You want to know what pressure brings the linear thermal expansion coefficient at 300 K of Al (fcc) to 17.5 ×10⁻⁶/K, give or take 0.4 ×10⁻⁶/K. I find out with PBE in VASP 6.6.1. I can run the calculations at 0, 2.5, 5 and 10 GPa and at no other settings.

I start at 0 GPa and get 20.8 ×10⁻⁶/K.
The first run was made at an extreme of the available settings, and the value obtained was too high. Only the settings on one side therefore remain, and 5 GPa is taken next. It gives 15.2 ×10⁻⁶/K.
The linear estimate from the last two runs puts the target at about 2.9 GPa. At 2.5 GPa, the closest setting I can use, the value is 17.6 ×10⁻⁶/K.
It falls within the tolerance, which ends the search after three runs.